This report tracks a search for the pressure that brings the lattice parameter c of Si2SnO6 (C2) to 5.56 Å within 0.01 Å, using PBE in CP2K. The available settings are limited to 0, 1.5, 3 and 6 GPa.

We start at 3 GPa and obtain 5.63 Å. The value so far is too high. Since pressure usually shortens the lattice parameters, the next run used 6 GPa, which gave 5.57 Å. The target, 5.56 Å, is met within tolerance. Search complete.